## Looking through crystals that contain titanium for a target density

You wanted to know which of the 14 crystals that contain titanium has a density of 5.254 g/cm³, within 0.400 g/cm³. Since the density has to be calculated for one candidate at a time, I ran them one after another with PBE in GPAW 26.7.0. Below is a table of the candidates with their mean atomic mass, known in advance.

```json
[
  {"candidate": "HfTi2TaSi4 (Pmmm)", "mean atomic mass (u)": 70.9},
  {"candidate": "TiVSi3Ge (C2)", "mean atomic mass (u)": 42.6},
  {"candidate": "HfTiC2 (C2/m)", "mean atomic mass (u)": 62.6},
  {"candidate": "TiTa3Ru4 (Cmmm)", "mean atomic mass (u)": 124.4},
  {"candidate": "Sr2HfTiO6 (Amm2)", "mean atomic mass (u)": 49.8},
  {"candidate": "Ti5Co (R-3m)", "mean atomic mass (u)": 49.7},
  {"candidate": "CaTiO3 (I4/mcm)", "mean atomic mass (u)": 27.2},
  {"candidate": "Ti4PdSi (P-6m2)", "mean atomic mass (u)": 54.3},
  {"candidate": "Ti2Al3C4 (P6_3/mmc)", "mean atomic mass (u)": 25.0},
  {"candidate": "HfTiN (Cmmm)", "mean atomic mass (u)": 80.1},
  {"candidate": "TiO2 (Pbcn)", "mean atomic mass (u)": 26.6},
  {"candidate": "TiRe7 (P2/m)", "mean atomic mass (u)": 168.9},
  {"candidate": "TiCu2W (Pmm2)", "mean atomic mass (u)": 89.7},
  {"candidate": "HfTiCN (P4/mmm)", "mean atomic mass (u)": 63.1}
]
```

The choice was guided by earlier results for crystals that contain titanium, where those with a higher mean atomic mass mostly also have a higher density.

I started with CaTiO3, whose density came out at 3.929 g/cm³.

To bring the value up, the next candidate needed a higher mean atomic mass, so I took TiVSi3Ge (42.6 u), which gave 5.057 g/cm³.

That makes this crystal the one being looked for, and the search stops here.